The maximum gap near the Fermi level of CaZn3O4 (Amm2) as a function of share of O replaced by N

For CaZn3O4 (Amm2) I wanted the share of O replaced by N at which the maximum gap near the Fermi level reaches 1.270 eV, within 0.060 eV. I searched for it with r2SCAN calculations in GPAW. The available settings are 0, 6.25, 12.5 and 25 %. No runs are possible between or beyond these values.

I began with a run at 0 % and got 1.653 eV.

The first run, made at the limit of the available settings, produced a value that was too high. All remaining candidates therefore lay on one side of it, and of these I took 6.25 %, which gave 1.389 eV.

The last step went the right way but not far enough, so I went on to 25 %. It gave 0.382 eV.

The target is enclosed by the results at 6.25 % and 25 %, so the next run was at 12.5 %. That gave 1.246 eV.

Since this lies within the tolerance, no further runs were needed. The search took four runs in total.

I collect all the runs from this section in the following table, in the order in which they were made.

| share replaced (%) | max. gap near the Fermi level (eV) |
|---|---|
| 0 | 1.653 |
| 6.25 | 1.389 |
| 25 | 0.382 |
| 12.5 | 1.246 |